Goal: find, among 12 crystals that contain aluminium, a crystal with a band gap of 4.119 eV, within 0.100 eV. We run PBEsol+D3 in PySCF on one candidate at a time. Before any of this, the crystal structures were relaxed using PBEsol. The table below gives the mean atomic mass for all candidates, known in advance.

| candidate | structure | mean atomic mass (u) |
|---|---|---|
| Al2Ga2As3P | Pm | 56 |
| AlInP2 | P-4m2 | 51 |
| AlN | wurtzite | 20 |
| AlGaAsP | Pm | 51 |
| Al2Ga2AsP3 | Pm | 45 |
| AlSbP2 | P3m1 | 53 |
| Al3SbAs2 | I-4m2 | 59 |
| AlN | rock salt | 20 |
| Al8Sb7As | Fmm2 | 71 |
| Al3SbAsP | C222_1 | 51 |
| AlInP2 | P3m1 | 51 |
| AlBiO3 | cubic perovskite | 57 |

In crystals that contain aluminium, the trend from earlier results is that the band gap is mostly smaller where the mean atomic mass is higher. We'll let that guide the choice.

We begin with AlInP2 (P-4m2) and get a band gap of 1.325 eV.

Too low. Next is AlN (wurtzite), whose mean atomic mass is lower at 20 u, and it gives 4.126 eV.

So this is the crystal we were looking for.